Among 11 crystals of space group Pnma, one with a minimum optical phonon frequency of 42.41 cm⁻¹ within 4.00 cm⁻¹ is sought. PBEsol calculations in VASP 6.6.1, one candidate at a time. From previous calculations, the candidates have the following volumes per atom:

| candidate | volume per atom (Å³) |
|---|---|
| Ba2Si | 36.91 |
| SrH2 | 14.29 |
| NaCdSb | 26.35 |
| SrHfO3 | 13.42 |
| HfNiSi | 14.23 |
| KNaSe | 27.55 |
| CaH2 | 11.42 |
| NbPdSi | 14.81 |
| LiMgAs | 19.56 |
| MgH2 | 8.09 |
| KNaTe | 33.22 |

Among crystals of space group Pnma, those with a larger volume per atom have mostly had a lower minimum optical phonon frequency in earlier results, which guides the search.

First candidate: SrH2, 80.55 cm⁻¹. The value is above the target, so the next candidate has a larger volume per atom. This is KNaSe (27.55 Å³), which gives 61.64 cm⁻¹. The result is too high, which points to a larger volume per atom. The next candidate is therefore KNaTe, with a volume per atom of 33.22 Å³, and it gives 44.70 cm⁻¹. Match found after three runs: this crystal meets 42.41 cm⁻¹ within tolerance.